Using the unnamed code with HSE06, a series of runs is made to locate the thickness of a film with (11-20) faces at which the ionisation energy of Zn2BeTeSe2 (P3m1) matches 6.172 eV to within 0.008 eV. Runs may be carried out at 4, 6, 8 and 9.9 Å, and at no other settings.

At 9.9 Å, the starting point, the result is 6.110 eV. Next is 6 Å, which gives 6.194 eV. It was chosen because the first run, at an extreme of the range, gave a value below the target, so only one side of the range was left to search. With the results at 6 Å and 9.9 Å on either side of the target, 8 Å is chosen as a point in between, giving 6.175 eV. This falls within tolerance, so the search is complete after three runs.

A summary of the runs, in the order in which they were undertaken, is given in the following table.

| thickness (Å) | ionisation energy (eV) |
|---|---|
| 9.9 | 6.110 |
| 6 | 6.194 |
| 8 | 6.175 |